Using the unnamed code with r2SCAN, we search for the biaxial strain in its plane at which the mean nearest-neighbour distance of ScSbTe2Se (single layer) equals 2.8821 Å to within 0.0020 Å. Calculations can be run only at the settings 0, +1, +2 and +4 %.

The first run, at 0 %, gives 2.8621 Å. We know that stretching a crystal usually moves its atoms apart. With the current value too low, this points to +2 % as the next setting, and the run there gives 2.8808 Å. The result is within the tolerance of the target value, so no further runs are needed. In total the search took two runs.